Runs with r2SCAN in the unnamed code are used to find the biaxial strain in the (001) plane at which ZnO2 (Pa-3) has a band gap of 2.885 eV, to within 0.008 eV. Calculations are available only at the following settings: -4.5, -3, -1.5 and 0 %.

The first run, at -4.5 %, gives 2.716 eV. The first run was made at a setting at one end of the range, and its value was too low, so only settings on one side remain. The next run therefore uses -3 %, which gives 2.780 eV. A linear estimate based on the last two runs gives about -0.5 %. Taking the nearest available setting, 0 %, the result is 2.882 eV. This is within the tolerance, and the search ends after three runs.